The thickness of a film with (001) faces at which ZrTiO4 (P2/c) reaches a target electron affinity

I looked for the thickness of a film with (001) faces at which the electron affinity of ZrTiO4 (P2/c) reaches 3.54 eV, within 0.04 eV, by calculating it with r2SCAN in the unnamed plane-wave code. Only 5.1, 7.6, 10.2 and 12.7 Å can be used as settings.

A first run at 5.1 Å results in 2.93 eV. The value from the first run, taken at an end of the range, was too low. The settings left to try all lie on the same side of it. Of these, 7.6 Å is next, with a result of 3.52 eV. This is within the tolerance of the target, so I stopped the search here.